This section looks for the biaxial strain in the (001) plane that gives Ga2In2SbAs3 (Cm) a volume per atom of 26.8 Å³, allowing a tolerance of 0.1 Å³. The calculations were carried out with PET-OMAD-S in UPET 0.3.1. In practice, runs were possible at the following settings and no others: -4.5, -3, -1.5 and 0 %.

The search began with a run at -3 %, giving 25.9 Å³. It is known that stretching a crystal usually gives it more volume. As the result up to this point was too low, this pointed towards -1.5 %, which gave 26.3 Å³. A straight line through the last two runs reaches the target at about +0.4 %. The nearest available setting is 0 %, which gives 26.8 Å³. This lies close enough to the target of 26.8 Å³, and the search was therefore stopped after three runs.